Finding the biaxial strain in the (110) plane that gives CdAu (CsCl type) a chosen density

For CdAu (CsCl type), I searched for the biaxial strain in the (110) plane that gives a density of 13.920 g/cm³ within 0.010 g/cm³, using calculations with PBEsol in GPAW. Runs were possible only at -0.5, 0, +0.5 and +1 %, so I had to choose from these values.

I began with a run at 0 %, which gave 14.054 g/cm³. Because stretching a crystal usually lowers its density, and my value was too high, I tried +0.5 % next and obtained 13.987 g/cm³. The straight line through the two most recent points meets the target at about +1.00 %, so I chose +1 % as the nearest possible setting. This gave 13.920 g/cm³. The result is within the tolerance, which ended the search after three runs.